The aim is to find the biaxial strain in the (0001) plane at which ZnHgSn2O6 (R3) has a band gap of 2.09 eV, to within 0.02 eV. Calculations use HSE06@PBE in GPAW. Structures were taken from an earlier relaxation with PBE. Calculations can be done at -1.2, 0, +1.2 and +2.4 % only.

We start at 0 %. The result is 2.00 eV. The value is below the target. To find the direction, we run at +1.2 % and get 1.89 eV. A linear estimate from the last two runs puts the target near -1.0 %. We run at -1.2 %, the closest setting, and get 2.08 eV. This lies within the tolerance. The search stops here, after three runs.